## Adjusting the biaxial strain in the (0001) plane to obtain a target density for Ag3AsSe3 (R3c)

The question addressed here was at which biaxial strain in the (0001) plane the density of Ag3AsSe3 (R3c) would equal 6.795 g/cm³ to within 0.005 g/cm³. It was answered with PET-OMat-S+D3(BJ) calculations in UPET 0.3.1. The grid of settings comprised 0, +0.75, +1.5 and +2.25 % only.

At +2.25 %, the initial calculation yielded 6.713 g/cm³. The value obtained so far was too low. Since stretching a crystal usually lowers its density, the next run used +0.75 %, which gave 6.794 g/cm³. This lay close enough to the target of 6.795 g/cm³, and the search stopped after two runs.